**Finding the strain along [0001] under uniaxial stress that gives Pt (hcp) a desired volume per atom**

The question addressed here is at which strain along [0001] under uniaxial stress the volume per atom of Pt (hcp) reaches 15.099 Å³, within 0.006 Å³, and it is answered by EAM calculations in LAMMPS. Calculations are available only at -1.5, -0.75, 0, +0.75 and +1.5 %, so the answer can be given only in terms of these settings.

The first run, at 0 %, gives 15.074 Å³.

The present value is too low. Given that stretching a crystal usually gives it more volume, the appropriate step is towards +0.75 %, and the run at that setting returned 15.101 Å³.

With this value inside the tolerance, the search is complete, having taken two runs in total.